## Looking for a target formation energy among crystals that contain copper

We are looking for a crystal among 9 crystals that contain copper with a formation energy of -1.47 eV/atom, give or take 0.06 eV/atom. Each candidate is calculated in turn with PBE in VASP 6.6.1. The table below lists the mean nearest-neighbour distance for each candidate, as found in earlier calculations.

| candidate | mean nearest-neighbour distance (Å) |
|---|---|
| Na2CuC2O6 (P2_1/c) | 1.553 |
| BaSrCuTeO2 (P4mm) | 2.503 |
| TiCu4W (F-43m) | 2.557 |
| CoNi2Cu4 (Imm2) | 2.483 |
| NiCu2O4 (Imma) | 1.930 |
| CuAg2Sn (P2_1/m) | 2.793 |
| ScCuTeO (Pmm2) | 2.207 |
| InCuTe2 (C2/m) | 2.870 |
| Al5Cu4Au (C2/m) | 2.496 |

Earlier results for crystals that contain copper show that those with a larger mean nearest-neighbour distance mostly have a higher formation energy. We use that to pick the next candidate.

The first candidate is InCuTe2, and its formation energy comes out as -0.12 eV/atom. Too high, so the next candidate should have a smaller mean nearest-neighbour distance. We take ScCuTeO (2.207 Å) and get -1.38 eV/atom. That is too high. The next candidate, NiCu2O4, has a smaller mean nearest-neighbour distance (1.930 Å) and gives -0.64 eV/atom. The result for NiCu2O4 went the wrong way, so the mean nearest-neighbour distance alone does not decide it. We continue with the search. To bring the value down, we choose a crystal with a smaller mean nearest-neighbour distance, namely Na2CuC2O6 (1.553 Å). The result is -1.48 eV/atom. So this crystal matches within the tolerance, and the search stops here.